Crystals of space group P3m1 selected by volume per atom

Which of 14 crystals of space group P3m1 has a volume per atom of 22.924 Å³, to within 0.800 Å³? The volume per atom is obtained candidate by candidate from r2SCAN calculations in the unnamed plane-wave code. For each candidate, the mean atomic mass is available in advance:

<table>
<tr><th>candidate</th><th>mean atomic mass (u)</th></tr>
<tr><td>GaInBN3</td><td>40</td></tr>
<tr><td>Zn2Hg2SeS3</td><td>88</td></tr>
<tr><td>CoNi2Mo2Si4</td><td>53</td></tr>
<tr><td>CdHg2S3</td><td>102</td></tr>
<tr><td>TiNb2WC4</td><td>58</td></tr>
<tr><td>MgHgTeSe</td><td>108</td></tr>
<tr><td>TiSi3C4</td><td>23</td></tr>
<tr><td>SrCeO3</td><td>55</td></tr>
<tr><td>AlSbAsN</td><td>59</td></tr>
<tr><td>AlGaIn2Sb4</td><td>102</td></tr>
<tr><td>ZrNbN</td><td>66</td></tr>
<tr><td>CdHgSeS</td><td>106</td></tr>
<tr><td>AlAsN2</td><td>32</td></tr>
<tr><td>Mg3Zn2HgO6</td><td>42</td></tr>
</table>

The choice of candidates rests on a trend seen in earlier results for crystals of space group P3m1, where a higher mean atomic mass mostly comes with a larger volume per atom.

The initial calculation, for AlGaIn2Sb4, yields 32.162 Å³. As the result exceeds the target, the next candidate has a lower mean atomic mass. This is AlSbAsN, at 59 u, which gives 20.795 Å³. A straight line through the last two results places the target at a mean atomic mass of about 67 u. Of the remaining candidates, ZrNbN comes closest (66 u) and gives 14.875 Å³. The result for ZrNbN moved away from the target, contrary to the rule of thumb, so the mean atomic mass does not determine the outcome alone. The search continues. A result below the target calls for a crystal with a higher mean atomic mass. The next candidate, Zn2Hg2SeS3 (88 u), gives 23.383 Å³. With its result inside the tolerance, this crystal is the one sought, and no further candidates are examined.